Search over strain along [010] under uniaxial stress for the target transverse strain of TiIr2RuO8 (Cmm2)

At which strain along [010] under uniaxial stress does the transverse strain of TiIr2RuO8 (Cmm2) reach 0.348 %, within 0.030 %? We answer this with SevenNet-0 calculations in SevenNet 0.13.0. For this question, the workflow performs runs at -1.6, -0.8, +0.8 and +1.6 % and at no intermediate setting.

Starting at +0.8 %, the calculation gives -0.167 %. The value so far is too low. Since a crystal that is stretched in one direction usually shrinks across it, the search moves to -0.8 %, which gives 0.165 %.

A straight line through the last two runs reaches the target at about -1.68 %. The nearest available setting is -1.6 %, which gives 0.334 %. With the result inside the tolerance around the target of 0.348 %, the search finishes after three runs.